For InAg9AuSn (P4mm) I look for the strain along [001] under uniaxial stress that brings the uniaxial stress to 1.082 GPa, give or take 0.100 GPa, using PET-OMAD-S in UPET 0.3.1. Runs are possible at -2, -1, +1 and +2 % only, so I have to work with those points.

At +1 % the first run gives 0.572 GPa.

More stretching needs more tensile stress. With the current value too low, that points me to +2 %, and the run there gives 1.111 GPa. The result matches the target of 1.082 GPa closely enough, so I end the search.